# A wanted density among crystals of two elements

Which of these 13 crystals of two elements has a density of 3.3 g/cm³, within 0.4 g/cm³? I calculate the density one candidate at a time, with PET-MAD-S 1.6 in UPET.

The mean atomic mass of each candidate is already known:

```
candidate   structure  mean atomic mass (u)
MgPd3      Cu3Au type                 85.89
SiO2            Fd-3m                 20.03
SrSi6            Cmcm                 36.59
PtRu             R-3m                148.07
Ag3Sb           P-6m2                111.34
CaBi2            Cmcm                152.68
TiAg             C2/m                 77.87
WGe             P2_13                128.24
Li7Sn2           Cmmm                 31.78
NaAs           P4/mmm                 48.96
CdAs         wurtzite                 93.67
PbBi        CsCl type                208.09
SiGe15             Pm                 69.85
```

For crystals of two elements, I know from earlier results that the density is mostly higher when the mean atomic mass is higher. I pick candidates accordingly. I start with CdAs. Its density comes out at 5.8 g/cm³. The result is above the target, so the next pick has a lower mean atomic mass. That is SiGe15, with 69.85 u, and it gives 5.1 g/cm³. Too high. Moving to a lower mean atomic mass, the next choice is NaAs (48.96 u), which yields 4.1 g/cm³. A linear estimate gives a mean atomic mass of about 32.25 u. Among the remaining candidates, Li7Sn2 is closest with 31.78 u. It gives 3.0 g/cm³. This is the crystal I was looking for.